We looked for the share of Al replaced by Sn at which the lattice parameter a of TiNbAl6 (Cmmm) comes to 5.463 Å, give or take 0.002 Å. All runs were done with PBE in the unnamed plane-wave code. Runs exist for 0, 2.78, 4.17 and 16.67 % and for no other settings.

We start at 4.17 %, which gives 5.470 Å. This is too high. A single run can't tell us which way to move, so the next run is at 2.78 %, giving 5.464 Å. This is close enough to the target of 5.463 Å, and the search ends after two runs.